Using PET-OMAD-S in UPET 0.3.1, we calculate the shear modulus of one candidate after another from 13 crystals of space group P-3m1 until one comes within 6.00 GPa of 130.28 GPa.

The following table shows the volume per atom of the candidates, as found in earlier calculations.

```
candidate,volume per atom (Å³)
MgPb2S3,22.8
AlAg,16.3
ZrNb2MoN4,10.8
AlIn2N3,11.1
BaMg2As2,26.5
Sc3Rh2Ru,16.0
Al2GaN3,8.7
Cd2SnS3,21.0
BaPb2As2,31.6
Y3CuAu2,21.7
ZnBe2Cu3,10.5
ZrTiVN3,9.8
Ti4W5,15.6
```

Among crystals of space group P-3m1, a larger volume per atom has mostly gone together with a lower shear modulus in earlier results, and this is used to choose among the candidates.

Starting with Cd2SnS3, we obtain a shear modulus of 28.62 GPa. As the result lies below the target, the next choice is ZrTiVN3, with a smaller volume per atom of 9.8 Å³. It gives 129.56 GPa. Since this agrees with 130.28 GPa, the crystal sought has been found, after two runs.